Among 9 crystals that contain rubidium, we look for a refractive index of 2.338, allowing 0.040. Candidates are calculated one after another with PBEsol in the unnamed plane-wave code.

Earlier calculations provide the following band gaps for the candidates.

\begin{tabular}{lr}
\hline
candidate & band gap (eV) \\
\hline
RbLuAsI (R3m) & 1.93 \\
RbBrO3 (R3m) & 3.81 \\
CsRb3H4 (Pm-3m) & 2.25 \\
RbKAl2F8 (Cmmm) & 7.04 \\
RbInS2 (I4/mcm) & 2.15 \\
Rb3NbO8 (I-42m) & 2.81 \\
RbKAlAgF6 (F-43m) & 3.01 \\
RbLaS2 (R-3m) & 2.52 \\
RbPF6 (R-3) & 7.26 \\
\hline
\end{tabular}

We are guided by a trend from earlier results for crystals that contain rubidium: a larger band gap mostly comes with a lower refractive index.

The first result, for RbLuAsI, is 2.519. The result is above the target. Next is Rb3NbO8, with a larger band gap of 2.81 eV, giving 1.684. By a linear estimate the target lies at a band gap of about 2.12 eV. RbInS2 (2.15 eV) is the nearest candidate left and gives 2.222. We stop the search after three runs. Our results indicate a band gap in the range from 1.93 eV to 2.15 eV for the wanted crystal, aiming at 2.338. None of the candidates not yet tried falls within this window. RbInS2's result, 2.222, came closest.